Candidate by candidate, Stillinger-Weber calculations in LAMMPS test 12 crystals that contain cadmium for a bulk modulus within 0.90 GPa of 48.18 GPa.

From earlier calculations, the mean nearest-neighbour distance of each candidate is known. The values are as follows.

```
candidate     structure  mean nearest-neighbour distance (Å)
Cd5TeSe2S2         Imm2                                 2.58
Zn5Cd2HgS8           Pm                                 2.37
ZnCdSe2          Pmc2_1                                 2.50
Zn3Cd2TeSe4        Imm2                                 2.53
CdHgSeS            Pmm2                                 2.56
Cd3HgTe3S            Pm                                 2.67
Cd4Te2SeS          Pmm2                                 2.64
Cd2Hg3Se2S3         R3m                                 2.56
Zn4CdTe4S          Imm2                                 2.55
Zn2CdHgSe2S2       P3m1                                 2.43
Cd7SeS6             R3m                                 2.53
Cd6HgTe6Se           Cm                                 2.75
```

For crystals that contain cadmium, earlier results link the two properties in opposite directions: where the mean nearest-neighbour distance is larger, the bulk modulus is mostly lower. That pattern steers the search.

1. First up is Cd3HgTe3S, yielding 46.68 GPa.
2. The result falls short. The next candidate, Cd4Te2SeS, has a smaller mean nearest-neighbour distance of 2.64 Å and yields 48.16 GPa.

This is the crystal the search is after, found after two runs.